Our question concerns LaS (rock salt): which pressure yields a product of resistivity and mean free path of 11.091 ×10⁻¹⁶ Ω m² within 0.010 ×10⁻¹⁶ Ω m²? We proceed by running PBE calculations in GPAW. Calculations are available only at 0, 1, 2 and 3 GPa, so the answer has to be one of these settings.

The first run, at 0 GPa, gives 11.268 ×10⁻¹⁶ Ω m².

The first run used a setting at the end of the available range, and its result was too high. Only settings on one side therefore remain, and the next to try is 1 GPa, which gives 11.176 ×10⁻¹⁶ Ω m².

A straight line through the last two runs reaches the target at about 1.9 GPa. The nearest available setting is 2 GPa, which gives 11.089 ×10⁻¹⁶ Ω m².

We have thus reached 11.091 ×10⁻¹⁶ Ω m² within the tolerance, and the search finishes here.